The question addressed here is which of 12 crystals that contain molybdenum reaches a shear modulus of 57.26 GPa, with a tolerance of 1.00 GPa. It is answered by calculating the shear modulus with PET-MAD-S 1.6+D3(BJ) in UPET, candidate by candidate. The table below shows the mean nearest-neighbour distance of each candidate, as obtained in earlier calculations.

| candidate | structure | mean nearest-neighbour distance (Å) |
|---|---|---|
| MoAsBr | R3m | 2.5550 |
| ZnMoN2 | P6_3/mmc | 2.1190 |
| Mo2TeSe3 | Pmc2_1 | 2.5540 |
| WMoTe2S2 | Cm | 2.5113 |
| NaLiTiMoO6 | R3 | 1.8786 |
| Na2MoSnO6 | R-3 | 2.0018 |
| Mo2TeSe2S | P2_1/m | 2.4906 |
| W3MoTe4Se4 | Pmm2 | 2.5843 |
| Mo5Te2Se8 | Cm | 2.5461 |
| W2Mo2Te5S3 | Pm | 2.5324 |
| NaLiZrMoO6 | R3 | 1.9570 |
| MoPBr | P6_3mc | 2.4787 |

Earlier results for crystals that contain molybdenum show that those with a larger mean nearest-neighbour distance mostly have a lower shear modulus. This trend guides the choice of the next candidate. Calculated first, ZnMoN2 gives a shear modulus of 136.40 GPa. With the value too high, W3MoTe4Se4 is chosen next for its larger mean nearest-neighbour distance of 2.5843 Å. The calculation returns 22.85 GPa. A straight line through the last two results puts the target at a mean nearest-neighbour distance of about 2.4433 Å. Among the remaining candidates, MoPBr comes nearest, with 2.4787 Å, and it gives 32.68 GPa. The search ends here without a match. Judging by the results obtained so far and by the rule that guided the search, the crystal sought should have a mean nearest-neighbour distance between 2.1190 Å and 2.4787 Å, yet none of the candidates not yet computed falls within that interval. The closest value found was that of MoPBr, at 32.68 GPa.